# Determination of the strain along [0001] under uniaxial stress at which Ga3AlN4 (P3m1) attains a target mean nearest-neighbour distance

Target: a mean nearest-neighbour distance of 1.939 Å (tolerance 0.001 Å) for Ga3AlN4 (P3m1), adjusted through the strain along [0001] under uniaxial stress. Method: PBEsol, GPAW 26.7.0. The computed settings are restricted to -1, 0, +1 and +2 %.

The search starts at 0 %, with a result of 1.942 Å. The value obtained so far is too high, and stretching a crystal usually moves its atoms apart. The search therefore moved to −1 %, where the result is 1.938 Å. The result agrees with the target of 1.939 Å within the tolerance, so no further runs were made.